This search covers 10 crystals of space group I-4m2, and the aim is a band gap of 1.422 eV within 0.100 eV. Candidates are calculated one by one with MS2 in GPAW 26.7.0. The crystal structures had been relaxed with PBEsol before these calculations.

The following table gives the mean atomic mass of each candidate, which is already known.

\begin{tabular}{lr}
\hline
candidate & mean atomic mass (u) \\
\hline
SiGe & 50 \\
MgZn2S3 & 42 \\
Al3Sb2As & 67 \\
In3SbP2 & 88 \\
In3SbAs2 & 103 \\
LaTaO4 & 64 \\
AlIn2Sb3 & 104 \\
HfSi2SnO8 & 40 \\
YTaO4 & 56 \\
MgZn2O3 & 34 \\
\hline
\end{tabular}

Earlier results for crystals of space group I-4m2 show that those with a higher mean atomic mass mostly have a smaller band gap, and this guides the choice. For In3SbP2, the first candidate, the band gap comes out as 0.268 eV. Since the result is below the target, the next candidate has a lower mean atomic mass. The choice is LaTaO4 (64 u), which gives 2.556 eV. Too high. Next comes Al3Sb2As, whose mean atomic mass is higher, at 67 u, and its result is 1.373 eV. This meets the target: Al3Sb2As gives 1.373 eV, after three runs in all.